## Which share of Rh replaced by Ag brings Rh (fcc) to the wanted density

The question was at which share of Rh replaced by Ag the density of Rh (fcc) reaches 10.98 g/cm³, within 0.09 g/cm³. I answered it with PBEsol calculations in VASP. Keep in mind that the calculations can only be done at 0, 25, 50, 75 and 100 %.

The first run, at 0 %, gave 12.66 g/cm³. After the first result came back too high at an end of the range, the search could only go one way. 50 % was next in line and returned 11.62 g/cm³. From a linear estimate through the last two runs, the target should be at about 81 %. At 75 %, the nearest available setting, the result was 11.22 g/cm³. Drawing a straight line through the last two results puts the target near 90 %, so I went to the closest setting, 100 %, and got 10.78 g/cm³. Neither of the adjacent settings 75 % and 100 % gets within the tolerance, although 10.98 g/cm³ lies between what they give. The best of them is 100 %, with 10.78 g/cm³. By linear interpolation the target would be reached at about 89 %, which is not one of the available settings.